Finding the right strain along [010] under uniaxial stress for a chosen uniaxial stress in GeSn3O8 (Immm)

We want the strain along [010] under uniaxial stress at which GeSn3O8 (Immm) has a uniaxial stress of 2.5 GPa, to within 0.5 GPa, and we find it with rigid-ion Morse calculations in LAMMPS 22 Jul 2025. Runs are possible at -1.5, -0.75, +0.75 and +1.5 %, and at no other settings.

The search opens at +1.5 %, with a result of 5.1 GPa. The value so far is too high. Since more stretching needs more tensile stress, the next setting to try is +0.75 %, which gives 2.6 GPa. This meets the target of 2.5 GPa within the tolerance, so no further runs are needed. In all, the search took two runs.